Here I looked for the biaxial strain in the (001) plane that gives NbCoSn (half-Heusler) a maximum zone-centre phonon frequency without LO shift of 264 cm⁻¹, allowing a deviation of 1 cm⁻¹. All runs used PBEsol in VASP. Since the calculations can only be done at -1.5, -0.75, 0, +0.75 and +1.5 %, the question really comes down to which of these settings gets closest.

Starting at +1.5 %, the value is 250 cm⁻¹.

Starting at an extreme setting has a useful consequence here: the value was too low, so every remaining candidate lies on the same side. The next run used 0 % and returned 259 cm⁻¹.

From the last two runs, a linear estimate gives about -0.83 %. Taking the nearest available setting, -0.75 %, the result is 264 cm⁻¹.

That is within the tolerance, so the search stops here.

So you can follow the steps, I have put all the runs in a table in the order they were made.

```
strain (%)  max. phonon at Γ, no LO shift (cm⁻¹)
1.5                                          250
0                                            259
-0.75                                        264
```